Finding a crystal with a target band gap among crystals that contain titanium

We search among 12 crystals that contain titanium for a crystal with a band gap of 1.604 eV, within 0.200 eV. We calculate the band gap for one candidate at a time with HSE06 in the unnamed code.

Earlier calculations give the following values of formation energy for the candidates.

| candidate | formation energy (eV/atom) |
|---|---|
| Zr4Ti3SnO16 (Pmm2) | -3.128 |
| Ca2Ti2SO5 (Fmm2) | -3.003 |
| Sr2TiSnO6 (I4/m) | -2.770 |
| TiVC (P4/nmm) | -0.689 |
| ZrTiO4 (Pmma) | -3.305 |
| TiCr3N4 (Pm-3m) | -1.006 |
| TiVAs (P4/nmm) | -0.552 |
| Ca2Ti2S3O3 (Fmm2) | -2.433 |
| BaTiSe3 (P4mm) | -1.596 |
| TiSiO4 (F-43m) | -3.044 |
| ZrTi2O (Cmmm) | -1.510 |
| Ca2Ti2S5O (Fmm2) | -1.865 |

The choice of candidates follows a trend seen in earlier results for crystals that contain titanium. In these, a higher formation energy usually comes with a smaller band gap.

For Ca2Ti2S5O, the first candidate, the calculation gives 0.889 eV. A lower formation energy should raise the result, so we calculate Sr2TiSnO6, with -2.770 eV/atom, and find 4.794 eV. This is too high, so we turn to a crystal with a higher formation energy: Ca2Ti2S3O3, with a formation energy of -2.433 eV/atom, gives 1.608 eV. We reach the target with Ca2Ti2S3O3, at 1.608 eV, after three runs in total.